## Finding the biaxial strain in the (010) plane that gives TaNbAl2O8 (Cm) a wanted density

Here we search for the biaxial strain in the (010) plane that gives TaNbAl2O8 (Cm) a density of 5.270 g/cm³, within 0.020 g/cm³, using SevenNet-l3i5 in SevenNet 0.13.0. Keep in mind that runs can be done at -2.4, -1.2, 0, +1.2 and +2.4 % and nowhere in between.

A first run at 0 % gives 5.184 g/cm³. The current value is too low. Since stretching a crystal usually lowers its density, we choose -2.4 %, and the result is 5.349 g/cm³.

A straight line through the last two runs reaches the target at about -1.3 %. The nearest available setting is -1.2 %, which gives 5.265 g/cm³. This is within the tolerance, so the search stops here.